Let's find a crystal among 15 films that contain silicon whose work function is 4.477 eV, within 0.040 eV. We run the unnamed code with PBEsol on one candidate at a time.

Each candidate's mean nearest-neighbour distance is already known from earlier calculations, and the table collects them:

```
candidate	crystal structure	film	mean nearest-neighbour distance (Å)
ScCuSi(10-10)	P-62m	11.0 Å	2.53
SiC(11-20)	R-3m	7.7 Å	1.68
Mg2SiSnN4(100)	I-4	7.1 Å	1.85
TiTaSi2(010)	Pmc2_1	5.0 Å	2.48
Si6GeC(11-20)	R3m	9.2 Å	2.17
ZrReSi(10-10)	P-62m	12.0 Å	2.56
NiPdSiGe(010)	P2_1/m	6.9 Å	2.29
Pt4SiGe2C(001)	–	11 Å, C at the surface	2.20
WMoSi4(100)	C2/m	3.9 Å	2.49
Nb2VSi6(001)	C222	13.0 Å	2.52
Ta2NbSi3C6(11-20)	–	10 Å, Nb at the surface	1.91
Ni4SiGe(010)	–	10 Å, Ge at the surface	2.30
Ru2Si(100)	Pnma	7.9 Å	2.43
Al6Ni5Ru5Si4(110)	–	10 Å, Si at the surface	2.46
ZrTiCoSi2(100)	I-4m2	5.6 Å	2.43
```

To choose the next candidate, we lean on earlier results for films that contain silicon, which show that those with a larger mean nearest-neighbour distance mostly have a smaller work function.

We start with Ni4SiGe(010), and its work function comes out as 4.673 eV.

The result exceeds the target, so a larger mean nearest-neighbour distance is needed. Ru2Si(100) has 2.43 Å and gives 4.545 eV.

A straight line through the two latest results crosses the target at a mean nearest-neighbour distance of about 2.50 Å. So we pick WMoSi4(100), with 2.49 Å, and get 4.473 eV.

That settles it: this is the crystal we were looking for, found after three runs.